The aim is to find the pressure that gives TaP (I4_1md) a mean nearest-neighbour distance of 2.484 Å, within 0.001 Å. This is worked out with a series of calculations using PBEsol in VASP 6.6.1. Runs are possible at 0, 2, 4 and 8 GPa, and at no other settings.

A first calculation at 0 GPa yields 2.512 Å. Physics gives a clear hint here, since pressure usually brings the atoms closer together. As the value so far is too high, the next step is 2 GPa, which yields 2.504 Å.

A linear estimate from the last two runs points to about 7.0 GPa. The nearest setting we can use is 8 GPa, and it gives 2.484 Å. That is close enough, and the search ends.